**Screening crystals of space group P-43m for a target entropy at 298 K**

Which of 12 crystals of space group P-43m has an entropy at 298 K of 42 J/(K·mol of atoms), to within 1 J/(K·mol of atoms)? The entropy at 298 K is calculated with PBEsol in VASP, one candidate at a time. For each candidate the volume per atom has been calculated before, and the values are listed in the table.

```
candidate	volume per atom (Å³)
Mg4Ag4BiSb3	22.98
InB3P4	14.61
BeHg3S4	22.06
Ga4As3N	19.37
Ga4PN3	13.33
Mg3ZnS4	21.68
Zn3CdTe4	29.48
Be4Te3S	19.94
AlGa3P4	20.20
Zn4TeO3	15.03
GeC7	7.15
Zn3BeSe4	20.94
```

Earlier results for crystals of space group P-43m show that those with a larger volume per atom mostly have a higher entropy at 298 K. We use this to guide the choice.

Starting with InB3P4, the calculation gives 17 J/(K·mol of atoms). The target has not been reached, and so the next choice is Mg4Ag4BiSb3, with a larger volume per atom (22.98 Å³). This gives 40 J/(K·mol of atoms). Too low, so a larger volume per atom is wanted. We take Zn3CdTe4 (29.48 Å³), which yields 43 J/(K·mol of atoms). That matches the target of 42 J/(K·mol of atoms), so this crystal is the one sought.